At which isotropic strain does the volume per atom of Cs2AgBiBr6 (Fm-3m) reach 30.37 Å³, within 0.10 Å³? Calculations with LDA in the unnamed plane-wave code answer this. The available settings are limited to -3, -2.25, -1.5, -0.75 and 0 %.

A first calculation at -2.25 % yields 31.05 Å³.

So far the value is too high. It is known that a stretched lattice has more volume per atom. This points to -3 % as the next setting. The result is 30.34 Å³.

This meets the target of 30.37 Å³. The search took two runs.